This part searches for a value of the strain along [100] under uniaxial stress that brings the mean nearest-neighbour distance of La2MgTiO6 (P2_1/c) to 2.056 Å. Results within 0.001 Å count as a match. The method is PBEsol, and the program is VASP 6.6.1. The calculations can only be done at -1.6, -0.8, 0, +0.8 and +1.6 %.

The search begins at 0 %. Here the result is 2.052 Å. So far the result is too low. Since stretching a crystal usually moves its atoms apart, the next setting should be +1.6 %. The run with +1.6 % gives 2.056 Å. This value is close enough to 2.056 Å. No further runs are needed.